We want the shear strain between [010] and [100] at which Sn5Se7S3 (Cm) has a minimum direct gap of 0.68 eV. A tolerance of 0.01 eV is allowed. The runs use PBE+D3(BJ) in GPAW. Only 0, +2.25, +4.5 and +6.75 % can be used as settings.

First run: +2.25 %. Result: 0.66 eV. The result lies below the target. To see which way to move, we run at 0 %. The value there is 0.68 eV. The tolerance is met, and no further run is needed.